The question is which strain along [001] under uniaxial stress brings the volume per atom of TiCu (P4/nmm) to 14.367 Å³, within 0.006 Å³. Calculations with PBE in GPAW 26.7.0 answer it. The available settings are -3, -2, -1 and 0 %. No others can be run.

The search starts at 0 %. The result is 14.482 Å³. The value so far is too high. It is known that stretching a crystal usually gives it more volume. This points to -1 %. The run there gave 14.444 Å³.

Fitting a straight line to the last two points puts the target at about -3.0 %. The run at -3 %, the nearest option, gives 14.365 Å³. This is close enough to 14.367 Å³. The search is complete.